Finding the pressure that gives PtSn (NiAs type) the density we want

Which pressure gives PtSn (NiAs type) a density of 13.166 g/cm³, to within 0.020 g/cm³? We find out by calculating with PBEsol in VASP. The settings we can actually compute are 0, 2, 4 and 6 GPa, and that is the full list.

We begin with 6 GPa, which gives 13.493 g/cm³. Right now we are too high. Here the physics helps: pressure raises the density. That points us to 2 GPa, which gives 13.171 g/cm³. We hit the target at 2 GPa, with 13.171 g/cm³, after two runs.